Candidates from a set of 13 crystals that contain ruthenium are calculated one at a time with HISS in the unnamed code, until one shows a density of states near the Fermi level of 0.568 states/eV per atom within 0.030 states/eV per atom. A relaxation with r2SCAN provides the crystal structures used here.

The table below lists the mean atomic mass of each candidate, which is known beforehand.

```
candidate,mean atomic mass (u)
RhRu (WC type),102.0
PtRu2 (P-62m),132.4
PtRu (WC type),148.1
NiRu2 (P-62m),86.9
AlGaRu2 (Heusler),74.7
Sc3AuRu2 (P4/mmm),89.0
IrRuWMo (Pmmm),143.3
Al3Ru4Mo (I4/mmm),72.6
ScRuGe (P-62m),72.9
CoRu2 (P-62m),87.0
Ta2VRu2N5 (P-6m2),68.5
IrRu (WC type),146.6
BaRu2As2 (I4/mmm),97.9
```

Among crystals that contain ruthenium, a higher mean atomic mass mostly goes with a higher density of states near the Fermi level in earlier results. We use this trend to choose the next candidate.

1. We start with RhRu, whose density of states near the Fermi level comes out at 0.763 states/eV per atom.
2. Since the result is too high, the next candidate has a lower mean atomic mass. For NiRu2 (86.9 u), we obtain 0.819 states/eV per atom.
3. The calculation for NiRu2 runs against the rule of thumb and moves away from the target, so factors besides mean atomic mass play a role. We continue. Since the result is too high, the next candidate has a lower mean atomic mass. For Al3Ru4Mo (72.6 u), we obtain 0.225 states/eV per atom.
4. The value falls short of the target, and we choose AlGaRu2, whose mean atomic mass is higher at 74.7 u. It gives 0.568 states/eV per atom.

This crystal meets the requirement, and no further candidates need checking.